Using PET-OMAD-S in UPET, we calculate the maximum zone-centre phonon frequency without LO shift of 13 crystals that contain zirconium one by one until a value of 318 cm⁻¹, within 10 cm⁻¹, is found.

Earlier calculations provide the mean nearest-neighbour distance of each candidate, listed as follows.

```
candidate           mean nearest-neighbour distance (Å)
ZrSi3Ge2C2 (P3m1)                                2.1194
Zr2TiNbSi4 (Pmmm)                                2.6247
Ba2ZrTiSe6 (P-3m1)                               2.7533
ZrHfTi2Si8 (Cm)                                  2.5243
ZrTi2NbSi8 (Amm2)                                2.5086
ZrHf3Al2C2 (P3m1)                                2.4364
Zr2Nb2CN3 (P4mm)                                 2.1898
ZrSiGeC (R3m)                                    2.0842
ZrAlNi2 (Heusler)                                2.6217
ZrWC (Ima2)                                      2.3918
Zr3Hf2TiN6 (P3m1)                                2.2228
ZrTi7Si8 (Pmmm)                                  2.6319
Zr2Hf2TiN5 (I4mm)                                2.1843
```

The choice of candidates follows a trend from earlier results for crystals that contain zirconium: a larger mean nearest-neighbour distance mostly comes with a lower maximum zone-centre phonon frequency without LO shift. We start with ZrHf3Al2C2, which gives 596 cm⁻¹. Since the result exceeds the target, the next candidate has a larger mean nearest-neighbour distance. This is Ba2ZrTiSe6 (2.7533 Å), which gives 318 cm⁻¹. After two runs, the target is met by Ba2ZrTiSe6, with 318 cm⁻¹.